12 crystals that contain sodium. Looking for an effective electron mass of 0.181 mₑ (within 0.020 mₑ). One calculation per candidate, PBE in FLEUR. Structures were relaxed beforehand with a different method, r2SCAN. Known from earlier runs: the minimum direct gap of each candidate. See the table.

```
candidate              minimum direct gap (eV)
NaBr (rock salt)                           4.2
NaCl (rock salt)                           5.2
K3NaH4 (Pmmm)                              3.0
Na3Sb (P6_3/mmc)                           0.4
Cs3NaH4 (Pmmm)                             1.7
NaLaZr2O6 (P4/mmm)                         3.4
RbNaH2 (P4/mmm)                            2.1
NaBiSe2 (R-3m)                             1.3
CsNaSe (half-Heusler)                      1.9
Na2Te (antifluorite)                       2.1
NaLaHf2O6 (Fm-3m)                          2.7
RbNaSe (half-Heusler)                      2.0
```

For crystals that contain sodium, a larger minimum direct gap mostly goes with a larger effective electron mass. That is from earlier results. We use it to pick the next candidate.

1. Cs3NaH4 first. Result: 0.492 mₑ.
2. Too high. Next comes NaBiSe2, whose minimum direct gap is smaller at 1.3 eV. Its result is 0.170 mₑ.

This is the one. We stop here.